Screening crystals of two elements for a target bulk modulus

Problem: which of 10 crystals of two elements has a bulk modulus of 113 GPa, to within 10 GPa? We calculate the bulk modulus with PBE+D3(BJ) in the unnamed plane-wave code, one candidate at a time.

The table below lists the volume per atom for each candidate, taken from earlier calculations.

<table>
<tr><th>candidate</th><th>volume per atom (Å³)</th></tr>
<tr><td>HfO2 (fluorite)</td><td>10.9</td></tr>
<tr><td>NiSi2 (fluorite)</td><td>13.0</td></tr>
<tr><td>ZrN (rock salt)</td><td>11.8</td></tr>
<tr><td>TaC (rock salt)</td><td>11.0</td></tr>
<tr><td>Al2Cu (I4/mcm)</td><td>14.3</td></tr>
<tr><td>TiAl3 (I4/mmm)</td><td>15.3</td></tr>
<tr><td>CoSi2 (fluorite)</td><td>12.4</td></tr>
<tr><td>AlCl3 (C2/m)</td><td>22.5</td></tr>
<tr><td>SiO2 (P4_12_12)</td><td>13.9</td></tr>
<tr><td>Na2S (antifluorite)</td><td>22.2</td></tr>
</table>

In earlier work on crystals of two elements, crystals with a larger volume per atom mostly had a lower bulk modulus. We rely on this trend, within crystals of two elements, to pick the next candidate.

Our first candidate, ZrN, gives 262 GPa.

The value exceeds the target. Next is Al2Cu, with a larger volume per atom, namely 14.3 Å³. The calculation gives 111 GPa.

This crystal matches the target of 113 GPa, and the search ends after two runs.